Ga4SbAs2P3 (Cm): finding the biaxial strain in the (001) plane that gives a chosen volume per atom

I looked for the biaxial strain in the (001) plane at which Ga4SbAs2P3 (Cm) has a volume per atom of 24.223 Å³, allowing 0.050 Å³ either way, and used GFN1-xTB in tblite 0.8.0 for every run. The settings are limited to -2, -1, 0, +1 and +2 %, so any run has to use one of them.

I began with a run at 0 % and got 23.812 Å³.
The value so far is too low. Since stretching a crystal usually gives it more volume, I moved to +2 %, which gave 24.246 Å³.
Since this lies within the tolerance, no further runs were needed. The search took two runs in total.
Between the runs, an interpolation puts the exact value of 24.223 Å³ at about +1.89 %.